Which of 10 crystals that contain arsenic has a band gap of 0.9 eV, within 0.1 eV? The band gap is calculated with r2SCAN+SOC in the unnamed plane-wave code, one candidate at a time. The following table gives the known mean atomic mass of every candidate.

```
candidate     structure  mean atomic mass (u)
Sr3BiAs           Pm-3m                109.35
ZnSiAs2           I-42d                 60.83
Cu3As        Cu3Au type                 66.39
Al2InSb2As           Cm                 81.20
GaAs        zinc blende                 72.32
Al2InAs2P          P3m1                 58.27
Ga3Sb2As           Imm2                 87.94
GaInSbAs            R3m                 95.31
Lu2BiAs          P4/nmm                158.46
Al5InAs6           C222                 58.27
```

For crystals that contain arsenic, earlier results suggest that a higher mean atomic mass usually comes with a smaller band gap, so the choice follows that trend.

1. The calculation for ZnSiAs2, the first candidate, gives a band gap of 1.4 eV.
2. The result is above the target. The next candidate should have a higher mean atomic mass, and Al2InSb2As (mean atomic mass 81.20 u) gives 0.9 eV.

This crystal is the one sought, and the search ends.